### Determination of the pressure yielding a specified density for SiGe2 (Imm2)

The question is at which pressure the density of SiGe2 (Imm2) comes to 4.628 g/cm³, within 0.020 g/cm³. It was answered by calculations with PBE using GPAW. Runs are restricted to the settings 0, 2, 4 and 8 GPa.

At 0 GPa, the first calculation yielded 4.233 g/cm³. The result up to this point was too low. This, together with the fact that pressure raises the density, led to 4 GPa being calculated next, and 4.452 g/cm³ was obtained. According to a straight line through the two latest results, the target lies at about 7.2 GPa. At 8 GPa, the nearest possible setting, 4.640 g/cm³ was obtained. The value agrees with the target of 4.628 g/cm³ within the tolerance, and the search was therefore stopped after three runs.